At which biaxial strain in the (0001) plane does the strain normal to the plane of NbSnSe2S2 (P3m1) reach 0.901 %, within 0.100 %? To answer this I ran calculations with rev-vdW-DF2 in VASP. As it stands, we can compute results at -1.6, -0.8, +0.8 and +1.6 % and at no other settings.

A first run at +1.6 % gave a value of -1.065 %.

It is known that a crystal that is stretched in a plane usually gets thinner across it. As the value was too low, the next run used +0.8 %, and the result was -0.564 %.

On a straight line through the two latest runs, the target falls at about -1.54 %. The run at -1.6 %, the closest available, gave 0.948 %.

As this is within the tolerance, no further runs were needed. The search took three runs in total.